At what pressure is the mean nearest-neighbour distance of Sr2ZrTiO6 (P4/mmm) 2.127 Å, to within 0.001 Å? We find out with PBEsol calculations in the unnamed code. Runs are possible only at 0, 2, 4 and 6 GPa.

The first run, at 6 GPa, gives 2.110 Å. Because pressure usually brings the atoms closer together, a value that is too low calls for a step toward 2 GPa. That run yields 2.124 Å.

The step moves toward the target but stops short, so we go further, to 0 GPa, and obtain 2.131 Å. 0 GPa and 2 GPa sit next to each other in the list of settings. Their results enclose 2.127 Å, but each misses it by more than the tolerance. The search stops here with 2 GPa as the closest, at 2.124 Å. A straight line between the two points crosses the target near 1.1 GPa.